## Which share of S replaced by Br gives Li2NbAgS4 (P-42m) the wanted gap between filled and empty levels

To find the share of S replaced by Br that gives Li2NbAgS4 (P-42m) a gap between filled and empty levels of 0.054 eV within 0.090 eV, I ran PBEsol calculations in Quantum ESPRESSO. The setup allows runs at 0, 6.25, 12.5 and 25 % and at no other settings.

I started at 12.5 %, which gives 0.216 eV. Since the result is too high and a single run shows no direction, I ran 6.25 % next. It gives 0.260 eV.

Wrong direction. The next run is at 25 %, on the opposite side, and gives 0.000 eV. This meets the target of 0.054 eV within the tolerance, and the search stops after three runs.